A search among films that contain tungsten for a target density of states near the Fermi level

This section searches 10 films that contain tungsten for one whose density of states near the Fermi level equals 0.654 states/eV per atom, allowing a deviation of 0.020 states/eV per atom. Each candidate is calculated separately in SIESTA 5.4.2 with PBEsol.

Previous calculations have established the mean nearest-neighbour distance of each candidate. The table below presents these values.

| candidate | crystal structure | film | mean nearest-neighbour distance (Å) |
|---|---|---|---|
| WO2(100) | rutile | 10.0 Å | 1.93 |
| AlCoW(0001) | P3_112 | 10.7 Å | 2.50 |
| InW(110) | – | 9 Å, In at the surface | 2.71 |
| HfWN2(11-20) | P-6m2 | 3.7 Å | 2.04 |
| RuW3Mo(100) | – | 13 Å, Ru at the surface | 2.60 |
| TaWMo(010) | Fmm2 | 9.2 Å | 2.71 |
| TiWN2(10-10) | P-3m1 | 7.4 Å | 2.08 |
| CrWSn4(0001) | – | 10 Å, W at the surface | 2.80 |
| CoW2Mo2(100) | – | 13 Å, Co at the surface | 2.52 |
| WMo(110) | – | 9 Å, Mo at the surface | 2.66 |

In selecting candidates, use is made of the observation, based on earlier results for films that contain tungsten, that a larger mean nearest-neighbour distance is mostly associated with a higher density of states near the Fermi level.

Starting with CoW2Mo2(100), the calculated density of states near the Fermi level is 0.847 states/eV per atom. To lower the result, a candidate with a smaller mean nearest-neighbour distance is selected, namely TiWN2(10-10) (2.08 Å). It yields 0.519 states/eV per atom. This value is too low, so a crystal with a larger mean nearest-neighbour distance is considered next: AlCoW(0001), whose mean nearest-neighbour distance is 2.50 Å. It gives 0.654 states/eV per atom. As this value is within the tolerance of the target, the search is concluded, and this crystal is the one sought.